We ask at which biaxial strain in the (001) plane the density of AlFe (CsCl type) reaches 5.663 g/cm³, within 0.006 g/cm³, and answer this with calculations using PBE in GPAW. Runs are available at -0.8, 0, +0.8 and +1.6 % and at no other settings.

A first run at -0.8 % returns 5.785 g/cm³.

The value so far is too high. Since stretching a crystal usually lowers its density, the search moves to +0.8 %, which gives 5.700 g/cm³.

A straight line through the last two runs reaches the target at about +1.50 %. The nearest available setting is +1.6 %, and it gives 5.659 g/cm³.

The value now falls within the tolerance, which ends the search after three runs.